For KCrF3 (C2/m), we vary the biaxial strain in the (001) plane and calculate the volume per atom with PET-OMat-S in UPET until it meets 15.298 Å³, within 0.020 Å³. For this question, the workflow performs runs at -2.4, -1.6, -0.8 and 0 % and at no intermediate setting.

At 0 %, the first calculation yields 15.451 Å³. Because stretching a crystal usually gives it more volume, a result that is too high points to -1.6 % as the next setting. That run gives 15.158 Å³.

A linear estimate from the last two runs puts the target near -0.84 %. We run at -0.8 %, the closest available setting, and obtain 15.300 Å³. This value falls within the tolerance, and the search concludes.